The basal-plane lattice thermal conductivity at 300 K of AlF3 (R-3c) is to be brought to 16.1 W/(m K), within 0.1 W/(m K), by choice of the biaxial strain in the (0001) plane. Runs at several settings are calculated with PBEsol in VASP 6.6.1. Runs can be performed at the following settings only: -3, -1.5, 0 and +1.5 %.

At 0 %, a value of 15.6 W/(m K) is found in the first run. This lies below the target. To see which way to go, a second run is made at +1.5 %, which gives 15.2 W/(m K).

A straight line through the last two runs reaches the target at about -1.9 %. The nearest available setting, -1.5 %, gives 16.1 W/(m K). 16.1 W/(m K) at -1.5 % is within the tolerance, so the target is met.

For reference, all runs are collected below in the order in which they were made.

```
strain (%)  basal-plane lattice thermal conductivity at 300 K (W/(m K))
0                                                                  15.6
1.5                                                                15.2
-1.5                                                               16.1
```